Biaxial strain in the (100) plane required for a given density of TiVSi4 (F222)

At what biaxial strain in the (100) plane does the density of TiVSi4 (F222) equal 4.53 g/cm³ to within 0.01 g/cm³? This is determined by PBEsol calculations in ABINIT 10.8.3. Runs can be performed at -2, -1, 0, +1 and +2 %, and at no other setting.

At 0 % the calculation yields 4.45 g/cm³.

The setting -2 % is chosen next, since the value so far is too low and stretching a crystal usually lowers its density. The calculation at -2 % gives 4.60 g/cm³.

The linear estimate based on the last two runs is -1.1 %. At -1 %, the nearest setting available, the result is 4.53 g/cm³.

With this result the target of 4.53 g/cm³ is reached within the tolerance, and the search stops.